Target volume per atom for AlP (P6_422): scan of pressure

Calculations with PBE in the unnamed code determine the pressure that brings the volume per atom of AlP (P6_422) to 19.0 Å³ within 0.1 Å³. Of all settings, only -2, 0, 0.7, 1.5, 3, 5, 7.5 and 10 GPa can be used for runs.

At 0 GPa the value is 18.6 Å³.

It is known that pressure lowers the volume per atom. With the value too low, this favours −2 GPa, which gives 19.0 Å³.

The search is complete after two runs, as this result lies within tolerance.